We search 9 crystals of space group P-3m1 for one with a maximum zone-centre phonon frequency without LO shift of 244.0 cm⁻¹, within 20.0 cm⁻¹, and calculate each candidate in turn with SevenNet-l3i5 in SevenNet. For each candidate, we already know the mean nearest-neighbour distance from previous calculations. The table collects these values.

| candidate | mean nearest-neighbour distance (Å) |
|---|---|
| MnCrAs2 | 2.52 |
| HfNb2C3 | 2.27 |
| Cs4NbPtF12 | 2.22 |
| CaMg2Sb2 | 2.95 |
| CaMg2As2 | 2.75 |
| Ag3Bi2SbTe6 | 3.06 |
| CuAu2Ge3 | 2.61 |
| CoRu2Si6 | 2.36 |
| CaMg2Bi2 | 3.02 |

The choice of candidates follows earlier results for crystals of space group P-3m1, in which those with a larger mean nearest-neighbour distance mostly show a lower maximum zone-centre phonon frequency without LO shift.

The first candidate is CaMg2Bi2, and its maximum zone-centre phonon frequency without LO shift comes out as 190.7 cm⁻¹.

We need a higher result, so we take CaMg2Sb2, with a smaller mean nearest-neighbour distance of 2.95 Å. The calculation gives 210.7 cm⁻¹.

From the last two points, a straight line gave about 2.83 Å for the mean nearest-neighbour distance at the target. CaMg2As2, with 2.75 Å, was nearest among those left and gave 251.4 cm⁻¹.

This crystal matches the target of 244.0 cm⁻¹, and the search ends.